We searched for the thickness of a film with (010) faces that brings the mean nearest-neighbour distance of OsP2 (Pnnm) to 2.2416 Å within 0.0009 Å, using r2SCAN in the unnamed plane-wave code. Runs are available only at 5.9, 8.8, 11.8 and 14.7 Å.

First result: 2.2591 Å, at 14.7 Å. Since the first run was already at an end of the range and came out too high, all remaining settings lie on one side. 8.8 Å is next and gives 2.2483 Å. The last step went the right way but not far enough, so the next run is at 5.9 Å. It gives 2.2420 Å. That is within tolerance, so no further run is needed. The search took three runs.